Screening crystals that contain barium for a target formation energy

The task is to find a crystal with a formation energy of -1.158 eV/atom among 10 crystals that contain barium. A result within 0.090 eV/atom counts. We run PBE in Quantum ESPRESSO, one candidate at a time. Earlier calculations give the mean nearest-neighbour distance of each candidate. They are listed below.

| candidate | structure | mean nearest-neighbour distance (Å) |
|---|---|---|
| Ba2Bi2O5 | P2_1/c | 2.24 |
| BaZrTe3 | P6_3/mmc | 3.11 |
| BaSr3Sc2Nb2O12 | P4mm | 2.16 |
| Ba3ZrTi2O9 | Amm2 | 2.13 |
| CsBaSb4 | Pm | 3.17 |
| BaNbO3 | cubic perovskite | 2.23 |
| BaSr3I4F4 | I4mm | 2.85 |
| BaHf2SnO6 | P4/mmm | 2.26 |
| BaAlGaTe4 | I222 | 2.80 |
| Ba2ScTaS6 | R-3 | 2.60 |

In earlier results for crystals that contain barium, mean nearest-neighbour distance and formation energy mostly rise together. So we pick candidates by their mean nearest-neighbour distance.

We start with BaSr3Sc2Nb2O12. The result is -3.069 eV/atom.

Since the value is too low, a crystal with a larger mean nearest-neighbour distance is chosen next. This is BaSr3I4F4, with 2.85 Å, and it gives -2.922 eV/atom.

With the result below the target, the search moved to CsBaSb4, whose mean nearest-neighbour distance is larger at 3.17 Å, and obtained -0.510 eV/atom.

A linear estimate gives a mean nearest-neighbour distance of about 3.08 Å. We choose BaZrTe3, whose mean nearest-neighbour distance of 3.11 Å is the closest remaining. The calculation gives -1.180 eV/atom.

This crystal meets the target, -1.158 eV/atom, and we stop after four runs.